Calculations with PET-MAD-S 1.6+D3(BJ) in UPET are carried out at several values of the pressure until the lattice thermal conductivity at 300 K of LiO (P6_3/mmc) lies within 0.30 W/(m K) of 11.37 W/(m K). Results can be obtained at 0, 1.5, 3, 4.5 and 6 GPa and at no other setting.

Starting at 0 GPa, one obtains 8.66 W/(m K).

The search began at the end of the range. That first value was too low. So the remaining settings all lie on one side. Next comes 1.5 GPa, which gives 10.11 W/(m K).

A linear estimate from the last two results places the target near 2.8 GPa. The closest setting that can be used is 3 GPa, which yields 11.57 W/(m K).

This falls within the tolerance of the target, so the search ends.

All runs are summarised in the table below, in chronological order.

```
pressure (GPa)  lattice thermal conductivity at 300 K (W/(m K))
0                                                          8.66
1.5                                                       10.11
3                                                         11.57
```